We look for the biaxial strain in the (001) plane that brings the density of MgF2 (rutile) to 3.047 g/cm³ (tolerance 0.009 g/cm³), calculating with PBE+D3 in SIESTA. Runs are restricted to -3.6, -2.4, -1.2 and 0 %, and no other settings can be requested.

At 0 %, the calculation gives 3.019 g/cm³.

Stretching a crystal usually lowers its density. With the value so far too low, the search continues at −1.2 %, which yields 3.066 g/cm³.

Between −1.2 % and 0 % there is no further setting, and the target 3.047 g/cm³ lies between their results. Neither is within the tolerance. The closest result is 3.066 g/cm³, from −1.2 %. Interpolating linearly, the target would be met at about −0.7 %.